# Finding the pressure that gives TaVWN3 (Amm2) a chosen mean nearest-neighbour distance

The aim is to find the pressure at which TaVWN3 (Amm2) has a mean nearest-neighbour distance of 2.1329 Å, to within 0.0006 Å. Each trial setting is calculated with PET-OMAD-S using UPET 0.3.1. Runs are available at 0, 1.5, 3 and 6 GPa and at no other settings.

The first run, at 0 GPa, gives 2.1395 Å. The value obtained so far is too high. Since pressure usually brings the atoms closer together, the next run uses 1.5 GPa, which gives 2.1362 Å. Drawing a straight line through the last two points puts the target near 3.0 GPa. We run the closest available setting, 3 GPa, and obtain 2.1330 Å. With this result inside the tolerance, we stop after three runs.